# Density of states near the Fermi level across crystals of space group Pm-3m: a search for a target value

We search among 11 crystals of space group Pm-3m for one with a density of states near the Fermi level of 0.172 states/eV per atom within 0.030 states/eV per atom, computing one candidate at a time with LDA in SIESTA. The following table gives the volume per atom of the candidates, as obtained in earlier calculations.

| candidate | volume per atom (Å³) |
|---|---|
| HfTa3CN3 | 10.63 |
| Sc3AgN | 16.32 |
| Sc3InB | 19.34 |
| Cd3HgO4 | 12.86 |
| Si | 15.71 |
| Hf3AlC | 16.85 |
| ZrHf3N4 | 11.23 |
| Zn4Te3Se | 20.91 |
| Mn4Te3Se | 20.30 |
| CaCd3O4 | 12.67 |
| Te | 31.67 |

For crystals of space group Pm-3m, earlier results link a larger volume per atom with a higher density of states near the Fermi level in most cases. The next choice relies on this. We start with Hf3AlC. The calculation gives 0.452 states/eV per atom. Since the result is too high, we go to a smaller volume per atom: CaCd3O4, at 12.67 Å³, gives 0.086 states/eV per atom. The last two results define a line that meets the target at a volume per atom of roughly 13.65 Å³. We choose Cd3HgO4, with 12.86 Å³, and get 0.110 states/eV per atom. This is too low, so we take a crystal with a larger volume per atom next: Si, whose volume per atom is 15.71 Å³. It gives 0.425 states/eV per atom. After four runs, we stop the search. Judging from the results and the rule that guides the search, the wanted crystal has a volume per atom between 12.86 Å³ and 15.71 Å³. No remaining candidate has a volume per atom in this interval. Of the computed crystals, Cd3HgO4 comes closest, with 0.110 states/eV per atom.